We seek the share of Al replaced by Ga that brings the longitudinal speed of sound of Al2AsP (Pmn2_1) to 5.34 km/s. The tolerance is 0.05 km/s. Calculations use GFN1-xTB in tblite 0.8.0. Calculations are available only at 0, 25, 50 and 75 %.

We start at 25 %. This gives 5.70 km/s.

The result is too high. To find the direction, we run at 50 % and obtain 5.37 km/s.

With 5.37 km/s at 50 %, the target of 5.34 km/s is met after two runs.